At which strain along the line at right angles to a shortest lattice vector under uniaxial stress does the minimum direct gap of GeS (single layer) reach 2.006 eV, within 0.008 eV? To answer this I ran calculations with HSE06@PBE in GPAW. The crystal structures had been relaxed beforehand with PBEsol. The calculations can only be carried out at -0.8, 0, +0.8 and +1.6 %, so the answer is limited to these settings.

At +1.6 %, the first calculation gave 2.164 eV. With the extreme setting of the first run giving too high a result, every remaining candidate lay on a single side of it. Of these, +0.8 % was tried next, and the calculation returned 2.111 eV. On a straight line through the two latest runs, the target falls at about -0.78 %. The run at -0.8 %, the closest available, gave 2.006 eV. As this is within the tolerance, no further runs were needed. The search took three runs in total.